Here the question is at what thickness of a film with (0001) faces the mean nearest-neighbour distance of In2O3 (R-3c) comes to 2.024 Å within 0.004 Å, and it is answered by PBEsol calculations run in Quantum ESPRESSO 7.5. Runs are restricted to 4.8, 9.7, 14.5 and 19.3 Å.

A value of 2.075 Å is obtained in the first run, at 9.7 Å.

To see which way to move from a value that is too high, the setting is changed to 4.8 Å, where the result is 2.024 Å.

Since this is within the tolerance, no further runs are needed, and the search is complete after two runs.